# Finding the pressure that gives Be (hcp) its target Drude plasma energy

This memo tracks a search: for Be (hcp), what pressure brings the Drude plasma energy to 6.018 eV within 0.010 eV? Each run uses r2SCAN+rVV10 in VASP. The choice is restricted to the settings we can actually run, which are 0, 4, 8, 12 and 16 GPa.

At 8 GPa, the first result is 6.042 eV.

Too high so far. One run is not enough to know which way to go, so a second one at 12 GPa follows, giving 6.089 eV.

Since the result moved the wrong way, we go to the other side, at 4 GPa, and get 5.992 eV.

Between 4 GPa and 8 GPa the result crosses 6.018 eV, but there is no setting in between, and neither end is close enough. We report 8 GPa, which gives 6.042 eV. A linear estimate places the target near 6.1 GPa.